We have 15 lanthanum-doped crystals and want one with a change in volume per atom of 2.544 %, give or take 0.200 %. Each candidate gets its own PBE calculation in Quantum ESPRESSO 7.5. Each candidate's distance to the site's neighbours comes from earlier calculations and appears in the table below.

```
candidate	crystal structure	defect	mean distance to neighbours (Å)
BaLiF3	cubic perovskite	La-doped, cell of 40 atoms	2.747
SrPd2Ge2	I4/mmm	La-doped, cell of 25 atoms	3.440
BaTiO3	R3m	La-doped, −1% biaxial strain in the (0001) plane, cell of 35 atoms	2.772
BaSnS2	P2_1/c	La-doped, cell of 32 atoms	2.977
YB2	P6/mmm	La-doped, cell of 24 atoms	2.790
SrClF	P4/nmm	La-doped, cell of 24 atoms	2.536
ZrHf2TiO8	I-42m	La-doped, cell of 48 atoms	2.437
ZrO2	Ccce	La-doped, +1.5% biaxial strain in the (110) plane, cell of 24 atoms	2.404
SrTiO3	cubic perovskite	La-doped, cell of 40 atoms	2.739
SrGe2	CdI2 type	La-doped, cell of 27 atoms	3.160
Sr3Ti2O7	I4/mmm	La-doped, cell of 24 atoms	2.756
CsHgF3	cubic perovskite	La-doped, cell of 35 atoms	2.317
Y2TaNbO8	C2	La-doped, cell of 24 atoms	2.475
ZnCdO2	P3m1	La-doped, cell of 36 atoms	2.275
Hf3TiO8	I-42m	La-doped, cell of 24 atoms	2.445
```

For lanthanum-doped crystals, earlier results link the two properties in opposite directions: where the distance to the site's neighbours is larger, the change in volume per atom is mostly smaller. That pattern steers the search.

For La-doped CsHgF3, the first candidate, the calculation returns 4.198 %. Too high. We turn to La-doped SrClF, whose distance to the site's neighbours is larger at 2.536 Å, and obtain -0.691 %. A linear estimate from the last two results points to a distance to the site's neighbours near 2.391 Å. The closest candidate left is La-doped ZrO2, at 2.404 Å, which yields 2.464 %. With that, the search finds its crystal and ends.